The aim here is a density of 8.58 g/cm³ for FeNi (P4/mmm), to within 0.03 g/cm³, by adjusting the pressure. Each trial is a calculation with PBE in CP2K. Only the following settings can be computed: 0, 5, 10 and 15 GPa.

We begin at 0 GPa, which gives 8.35 g/cm³. The value so far is too low. Since pressure raises the density, the next setting to try is 10 GPa, on the side this points to. It gives 8.77 g/cm³. A linear estimate from the last two runs puts the target near 5.5 GPa. The nearest setting we can use is 5 GPa, and it yields 8.57 g/cm³. This result is within the tolerance, which brings the search to an end.